Lattice parameter c of GaAlAs2 (R3m) as a function of pressure

The goal is a lattice parameter c of 19.8162 Å for GaAlAs2 (R3m), within 0.0070 Å. The setting varied is the pressure. Calculations use PBE in GPAW. Runs are possible only at the following settings: 0, 0.5, 1 and 1.5 GPa.

Run one uses 0 GPa. It yields 19.9163 Å.

The value so far is too high. Since pressure usually shortens the lattice parameters, the next setting is taken from the side this points to. That setting is 1 GPa. It gives 19.8174 Å. The result is close enough to the target. The search finishes after two runs.